Calculations with PBE in Quantum ESPRESSO were used to find the biaxial strain in the (0001) plane that brought the minimum direct gap of LiNbO3 (R3c) to 3.596 eV, within 0.004 eV. Before these runs, the structures had been relaxed using LDA. The runs were limited to -3, -1.5, 0, +1.5 and +3 %. No other settings were possible.

The series began at 0 %, with a result of 3.558 eV.

Too low. With only one point the direction was not known, so a second run followed at -3 %, giving 3.594 eV. At -3 % the value was 3.594 eV, close enough to 3.596 eV. The search ended after two runs.